Calculations with SevenNet-l3i5 in SevenNet are used to find which of 11 crystals that contain antimony reaches a transverse speed of sound of 1.914 km/s, within 0.080 km/s. We go through the candidates one by one.

The mean nearest-neighbour distance of each candidate has been calculated before. These results are collected below.

```
candidate        structure  mean nearest-neighbour distance (Å)
Ag3Bi2SbTe6          P-3m1                               3.0596
TaNb3Zn2Ge4Sb2        I4mm                               2.7292
Ru3Sb           Cu3Au type                               2.7811
NbSbO5                  Cc                               1.9363
Al2SbAs               P3m1                               2.5541
TaNb3Ge4Sb2As2        I4mm                               2.7203
BaNa2CdSb2          Pmc2_1                               3.1545
Al2SbAs                R3m                               2.5513
AlGa4InSb6            P3m1                               2.7090
CoNiSbAs              P3m1                               2.4623
Na3Ta2SbO9           P-3m1                               2.1488
```

A trend from earlier results guides the choice. Among crystals that contain antimony, those whose mean nearest-neighbour distance is larger mostly have a transverse speed of sound that is lower. We start the search with NbSbO5 and obtain 3.443 km/s. That is too high, so next we pick a crystal with a larger mean nearest-neighbour distance: Al2SbAs (R3m), at 2.5513 Å. It gives 2.446 km/s. A linear estimate from the last two results points to a mean nearest-neighbour distance of about 2.8795 Å. Among the remaining crystals, Ru3Sb is closest at 2.7811 Å, and it yields 1.952 km/s. That value is near enough to the target, and we stop here with this crystal.